This search aimed to find the share of Sb replaced by As that brings the lattice parameter c of Ga2In4Sb3P3 (Cm) to 11.8007 Å, within 0.0300 Å. All runs used PBEsol in VASP. Runs were only possible at 0, 33.3, 66.7 and 100 %.

We started at 100 %, which gave 11.7142 Å. After the first run at the end of the range gave too low a value, the only settings left were on one side of it. We ran 66.7 % next. The result was 11.8782 Å. Neither 66.7 % nor 100 % gave a result within the tolerance, although 11.8007 Å lay between their results and no setting exists between them. The nearer one was 66.7 %, at 11.8782 Å. Interpolating linearly gave roughly 82 % for the target.